Here 15 crystals that contain iodine are checked one at a time for a density of 4.54 g/cm³, to within 0.08 g/cm³, using SevenNet-l3i5+D3(BJ) in SevenNet. The mean atomic mass of every candidate is already known and listed below.

| candidate | structure | mean atomic mass (u) |
|---|---|---|
| LaI3 | R-3 | 130 |
| Bi2TeI | R-3m | 168 |
| CaPb2I6 | P3m1 | 135 |
| K2CdI2F2 | P4/mmm | 69 |
| HgIBr | P-4m2 | 136 |
| ZrTiI8 | C2 | 115 |
| ZrHfI4Cl4 | P2 | 92 |
| Cs2GeI3Cl3 | R3m | 92 |
| CsKSI3Br3 | R3m | 92 |
| CsNaI2O8 | R-3m | 45 |
| CdI2 | P3m1 | 122 |
| RbIO3 | R3m | 52 |
| Zn2PI | R3m | 72 |
| BeIBr | Ima2 | 72 |
| K2SI3Br3 | R3m | 81 |

Earlier results for crystals that contain iodine show that those with a higher mean atomic mass mostly have a higher density. We use this to choose the next candidate. First up is HgIBr, with a density of 6.02 g/cm³. That is above the target. A crystal with a lower mean atomic mass should help, so K2SI3Br3 (81 u) is next, giving 4.00 g/cm³. The result is too low. We move to ZrHfI4Cl4, whose mean atomic mass is higher at 92 u, and get 4.48 g/cm³. This crystal meets the target, and we stop.